We want the biaxial strain in the (100) plane at which the band gap of SiGeO4 (Cmmm) reaches 3.446 eV, within 0.050 eV. PBEsol calculations in VASP 6.6.1 answer this. We can run the calculation only at -2, -1, 0, +1 and +2 %.

The first run, at 0 %, gives 3.040 eV. The result lies too low. A single run cannot show the trend. We test +2 % and get 2.489 eV.

This moves away from the target. So the next run uses -2 %, in the opposite direction. It yields 3.584 eV. The results at -2 % and 0 % bracket the target. The next run, at -1 %, lies between them and yields 3.313 eV. Two neighbouring settings, -2 % and -1 %, enclose the target of 3.446 eV. Still, both results miss the tolerance, and no setting lies between them. We take -1 % as the closest, at 3.313 eV. The straight-line estimate for the target is about -1.5 %.